### How the strain along [0001] under uniaxial stress sets the minimum direct gap of Y2ScAlO6 (R-3)

Calculations with PBEsol, run in GPAW, are used to find the strain along [0001] under uniaxial stress that brings the minimum direct gap of Y2ScAlO6 (R-3) to 4.26 eV, allowing 0.02 eV either way. The choice is limited, as the calculations can be carried out only at -1.6, -0.8, 0, +0.8 and +1.6 %.

Starting at 0 %, we obtain 4.42 eV. That is too high, and a single run does not show which way to go, so a second is made at +1.6 %. It gives 4.57 eV. A linear estimate from the last two runs points to roughly -1.71 %, so the next run is at -1.6 %, the nearest available, giving 4.26 eV. This falls within the tolerance of the target, and the search ends after three runs.

The full sequence of calculations, as described above, is set out in the table below.

| strain (%) | minimum direct gap (eV) |
|---|---|
| 0 | 4.42 |
| 1.6 | 4.57 |
| -1.6 | 4.26 |